We look among 11 crystals of space group Cm for a formation energy of −0.32 eV/atom, within 0.02 eV/atom. The formation energy is computed for a single candidate at a time, using PBE+D3 in SIESTA 5.4.2. The mean nearest-neighbour distance of every candidate is already known from earlier calculations. Here they are.

\begin{tabular}{lr}
\hline
candidate & mean nearest-neighbour distance (Å) \\
\hline
Sn4Se3S5 & 2.66 \\
In5SbAs4 & 2.69 \\
AlGaInN3 & 1.96 \\
Ga5SbAs4 & 2.50 \\
Al5SbAs4 & 2.50 \\
In3Sb3Te8Se & 2.96 \\
MgZn3Se4 & 2.49 \\
MgZnCdO3 & 2.02 \\
Zn3Cd4Te6Se & 2.68 \\
Cd5Pb3Te8 & 2.88 \\
In4SbAsP2 & 2.63 \\
\hline
\end{tabular}

The choice follows a trend seen in earlier results for crystals of space group Cm. In these crystals, the formation energy mostly rises with the mean nearest-neighbour distance. A larger mean nearest-neighbour distance usually means a higher formation energy.

We start with In3Sb3Te8Se. The result is −0.25 eV/atom. The result is above the target. We turn to a crystal with a smaller mean nearest-neighbour distance: Cd5Pb3Te8, at 2.88 Å. Its result is −0.33 eV/atom. So the search has found its crystal. It took two runs.